This memo describes a search for the pressure at which H4C9N2O (C2/m) has a minimum direct gap of 2.79 eV, within 0.01 eV. Each run is a calculation with HSE06+D3 in VASP 6.6.1. Calculations can be run only at the following settings: 0, 0.5, 1, 1.5 and 2 GPa.

A first run at 0 GPa gives 2.89 eV. The starting setting sat at the edge of what is available, and the value it produced is too high. That leaves only settings on one side. Running 1 GPa next gives 2.78 eV. This is within the tolerance, so the search ends here after two runs. An interpolation between the runs gives about 0.909 GPa as the setting for exactly 2.79 eV.